Target: a mean nearest-neighbour distance of 2.776 Å for InSe (rock salt), within 0.006 Å. The setting varied is share of Se replaced by S, and the mean nearest-neighbour distance is calculated with LDA using CP2K 2026.2. Only the following settings can be checked: 0, 25, 50, 75 and 100 %.

The first run, at 25 %, gives 2.858 Å. That is too high, and one run does not show which way to go. A second run at 50 % gives 2.816 Å.

On a linear estimate the target lies at about 74 %. Running at the nearest available setting, 75 %, yields 2.803 Å. Not far enough yet. At 100 %, one step further, the result is 2.773 Å. Since this is within tolerance, the search ends after four runs.